### Search among crystals of three elements for a wanted effective electron mass

This search went through 16 crystals of three elements to find one with an effective electron mass of 0.42 mₑ, within 0.02 mₑ, with the effective electron mass obtained for each candidate in turn from PBE calculations in VASP. We started from the band gap of the candidates, which earlier calculations had already provided, as given below.

<table>
<tr><th>candidate</th><th>structure</th><th>band gap (eV)</th></tr>
<tr><td>Nb2Pb4O9</td><td>P-3m1</td><td>2.426</td></tr>
<tr><td>Si16Ge3C</td><td>P1</td><td>0.351</td></tr>
<tr><td>Al3Ga2N5</td><td>R-3m</td><td>2.015</td></tr>
<tr><td>KCdF3</td><td>cubic perovskite</td><td>3.057</td></tr>
<tr><td>InAlN2</td><td>Pmn2_1</td><td>0.982</td></tr>
<tr><td>Sr4Hf3O10</td><td>I4/mmm</td><td>3.657</td></tr>
<tr><td>Ga2InN3</td><td>Imm2</td><td>0.566</td></tr>
<tr><td>MgSnN2</td><td>P-4m2</td><td>0.758</td></tr>
<tr><td>InTlTe2</td><td>I4/mcm</td><td>0.579</td></tr>
<tr><td>Zn3PbTe4</td><td>P3m1</td><td>0.789</td></tr>
<tr><td>Al3In2P5</td><td>R3m</td><td>1.380</td></tr>
<tr><td>TaAl3O7</td><td>Cmmm</td><td>1.289</td></tr>
<tr><td>NaNbS2</td><td>P6_3/mmc</td><td>0.604</td></tr>
<tr><td>Al4SbP3</td><td>Amm2</td><td>0.433</td></tr>
<tr><td>Mg3Se2S</td><td>P-6m2</td><td>1.769</td></tr>
<tr><td>Al4As3P</td><td>P-43m</td><td>1.383</td></tr>
</table>

The choice of the next candidate followed earlier results for crystals of three elements, in which a larger band gap was mostly accompanied by a larger effective electron mass.

Si16Ge3C was taken first, and its effective electron mass came out at 0.29 mₑ.

With the result too low, we chose InAlN2, whose band gap of 0.982 eV was larger. Its calculation gave 0.17 mₑ.

InAlN2 did not follow the rule of thumb, and its result ended further from the target. The band gap therefore did not fully decide the outcome, and we carried on. With the result too low, we chose Nb2Pb4O9, whose band gap of 2.426 eV was larger. Its calculation gave 0.68 mₑ.

From the last two results, a linear estimate pointed to a band gap of about 1.690 eV. Among the remaining candidates, Mg3Se2S was closest, with 1.769 eV, and its result was 0.43 mₑ.

With this result close enough to 0.42 mₑ, the search among the crystals was complete.